The question was which of 16 crystals that contain zinc has a formation energy of -1.7079 eV/atom, within 0.0600 eV/atom. The formation energy had to be calculated with LDA in CP2K for one candidate at a time.

The following table gives the mean nearest-neighbour distance of the candidates, taken from earlier calculations.

| candidate | mean nearest-neighbour distance (Å) |
|---|---|
| ZnCd3Te4 (Cm) | 2.704 |
| Mg2ZnCdTe4 (Pm) | 2.699 |
| ZnSn2O3 (C2/m) | 2.086 |
| MgZn2Se3 (P3m1) | 2.442 |
| ZnS (wurtzite) | 2.299 |
| ZnPbTe2 (P-6m2) | 2.718 |
| ZnAlInO4 (Imma) | 1.957 |
| ZnAlGaSiAs4 (I-4) | 2.383 |
| Zn5TeSe4 (I-4m2) | 2.446 |
| Zn2HgTe3 (I2_12_12_1) | 2.678 |
| MgZn2CdSe3S (Cm) | 2.408 |
| MgZnGaAgS4 (I-4) | 2.322 |
| Zn4HgTe5 (R3m) | 2.625 |
| Zn5CdSb4 (P-42m) | 2.681 |
| Zn2Sn3O8 (C2/m) | 2.007 |
| Zn4TeSe2S (I-42m) | 2.376 |

Among crystals that contain zinc, a larger mean nearest-neighbour distance has mostly gone together with a higher formation energy in earlier results, and this guided the search.

The first calculation, for ZnS, gave -0.9419 eV/atom.

As the value was too high, I moved to Zn2Sn3O8, whose mean nearest-neighbour distance of 2.007 Å is smaller. It gave -1.6964 eV/atom.

That result identifies the crystal I was looking for, and no further candidates were examined.